## Selecting one of the crystals of space group R-3 by maximum zone-centre phonon frequency without LO shift

Which of 10 crystals of space group R-3 has a maximum zone-centre phonon frequency without LO shift of 741 cm⁻¹, within 8 cm⁻¹? To answer this, candidates are calculated one after another using PBE in the unnamed plane-wave code.

The mean nearest-neighbour distance of each candidate is known from earlier calculations and is listed below.

```
candidate  mean nearest-neighbour distance (Å)
TaAg2AsO6                                1.995
Gd2AlGaO6                                1.996
CrFeO3                                   1.941
MgSnO3                                   2.063
Cr2S3                                    2.383
HfNiO3                                   2.051
Al3InO6                                  1.914
AlGaO3                                   1.899
Sc3InO6                                  2.082
Li2NbVO6                                 1.922
```

In earlier work on crystals of space group R-3, those with a larger mean nearest-neighbour distance were mostly found to have a lower maximum zone-centre phonon frequency without LO shift. Candidates are picked with this in mind.

MgSnO3 is taken first, and its maximum zone-centre phonon frequency without LO shift is 597 cm⁻¹.

This is too low, so a crystal with a smaller mean nearest-neighbour distance comes next: Al3InO6, whose mean nearest-neighbour distance is 1.914 Å. It gives 744 cm⁻¹.

This is the crystal that was sought, and the search ends here.